Among 13 crystals that contain gallium, one with a Young's modulus of 44.21 GPa, within 7.00 GPa, is sought. Calculations use PBEsol in VASP, one candidate per run.

Known mean nearest-neighbour distances of the candidates, from earlier calculations, are as follows.

```
candidate      structure  mean nearest-neighbour distance (Å)
Ga2SbP             P-4m2                                 2.46
AlGa3Sb2As2        P-4m2                                 2.54
GaInTe5              I-4                                 2.74
Sc2Al2GaN5          R-3m                                 2.12
TiGa3             I4/mmm                                 2.65
Ga2BiP             I-42d                                 2.46
GaBAsN                Cm                                 1.81
GaBi         zinc blende                                 2.74
Al2GaInSb4         I-42m                                 2.67
Ga4InAs2P3            Cm                                 2.39
AlGa3P2N2           P3m1                                 2.05
GaAl3As4             R3m                                 2.46
Al2GaInSb4            Cm                                 2.67
```

Guide for crystals that contain gallium: a larger mean nearest-neighbour distance mostly means a lower Young's modulus, according to earlier results. The search starts with TiGa3, which gives 201.08 GPa. The result is above the target, so the next candidate has a larger mean nearest-neighbour distance: GaInTe5, at 2.74 Å. It gives 40.25 GPa. This crystal meets the target of 44.21 GPa within tolerance. The search ends after two runs.